# Searching among crystals that contain antimony for a chosen estimated Vickers hardness

The target is an estimated Vickers hardness of 5.24 GPa, with a tolerance of 0.08 GPa, and the candidates are 11 crystals that contain antimony. Their estimated Vickers hardness is calculated one by one with PET-OMat-S in UPET 0.3.1.

The following table collects the formation energy of every candidate, taken from earlier calculations.

| candidate | structure | formation energy (eV/atom) |
|---|---|---|
| Al2SbAs | Pmm2 | -0.288 |
| Ga4SbAs3 | Amm2 | -0.260 |
| Al8SbAs7 | Pm | -0.423 |
| Al4Sb2AsP | P1 | -0.308 |
| B8SbAsP6 | Amm2 | -0.221 |
| Al2SbAs | P3m1 | -0.273 |
| InSb | zinc blende | -0.113 |
| Al5GaSb2As4 | Cm | -0.339 |
| Al6Sb4AsP | Pm | -0.242 |
| Ga4InSb4P | R3m | -0.113 |
| Ga5SbAs3P | R3m | -0.278 |

The choice was guided by a trend seen in earlier results for crystals that contain antimony, namely that a higher formation energy mostly comes with a lower estimated Vickers hardness. As a starting point, Al5GaSb2As4 is calculated, giving an estimated Vickers hardness of 5.34 GPa. As this is above the target, the next candidate is Al4Sb2AsP, whose formation energy of -0.308 eV/atom is higher. Its calculation yields 5.26 GPa. With this result the search is complete: this crystal is the one that was looked for, and it took two runs to find it.